Locating the biaxial strain in the (001) plane at which ZrSnPb2O6 (Pmm2) attains a given band gap

The aim was to find the biaxial strain in the (001) plane for which ZrSnPb2O6 (Pmm2) has a band gap of 1.847 eV, to a tolerance of 0.003 eV. Calculations were carried out with PBE in CP2K. Runs are available at -1, -0.5, 0, +0.5 and +1 % and at no other settings.

We began at -1 %, which yielded 1.857 eV. An extreme setting was used for the first run, and its value exceeded the target. The remaining candidates therefore all lay to one side of it. Moving to -0.5 % gave 1.849 eV. With this value inside the tolerance, the search was concluded.